# Finding the biaxial strain in the (0001) plane that gives YSc2In2N5 (R3m) a chosen band gap

For YSc2In2N5 (R3m), what biaxial strain in the (0001) plane gives a band gap of 0.716 eV within 0.004 eV? Calculations with LDA, done in VASP, will tell us. The available settings are 0, +0.8, +1.6 and +2.4 %. Any answer therefore has to be one of these values.

At +1.6 %, the starting point, the calculation yields 0.708 eV. The value is too low so far. Since one result says nothing about the direction, we try a second setting, +0.8 %, and obtain 0.666 eV. Since the result moved further from the target, we switch to the other side and run at +2.4 %, which yields 0.718 eV. That is close enough to the target of 0.716 eV, and no further runs were needed. In total the search took three runs.